I want to know at which biaxial strain in the (001) plane the band gap of BN (zinc blende) reaches 4.82 eV, within 0.01 eV. I answer this with r2SCAN calculations in GPAW 26.7.0. The available runs cover -2.4, -1.6, -0.8 and 0 % and nothing in between.

I start at 0 % and get 5.01 eV. My first run used a setting at one end of the available range, and the value came out too high. That left only the settings on one side. I ran -1.6 % next, and it gave 4.82 eV. That is within the tolerance, so I ended the search here after two runs.